Here, 14 crystals of space group R32 that contain oxygen are candidates for a density of 9.231 g/cm³, with a tolerance of 0.200 g/cm³. Their densities are calculated singly with PBE, run in SIESTA 5.4.2, until one fits.

The mean atomic mass is already known for each candidate and is listed in the following table.

| candidate | mean atomic mass (u) |
|---|---|
| GaInO3 | 46.51 |
| SrSc2SnO6 | 39.22 |
| KLiNb2O6 | 32.78 |
| Ba2Au3Bi3O8 | 101.28 |
| Ta2InCuO6 | 63.63 |
| LaYAl2O6 | 37.78 |
| CaLaSn2O6 | 51.24 |
| HfHgO3 | 85.42 |
| CdSiO3 | 37.70 |
| Ta2CuHgO6 | 72.20 |
| ZrCdO3 | 50.33 |
| CdPbO3 | 73.52 |
| Zr3O | 72.42 |
| KLiTa2O6 | 50.39 |

The choice of candidates is guided by a trend seen in earlier results for crystals of space group R32 that contain oxygen, in which a higher mean atomic mass is mostly accompanied by a higher density.

The first calculation, for Ba2Au3Bi3O8, yields 9.567 g/cm³. The result exceeds the target, and the search turns to a lower mean atomic mass. The choice is CdPbO3, at 73.52 u, which yields 8.225 g/cm³. With the value below the target, HfHgO3 is chosen for its higher mean atomic mass of 85.42 u. Its result is 9.249 g/cm³. This is the crystal the search was meant to find, and it took three runs to reach it.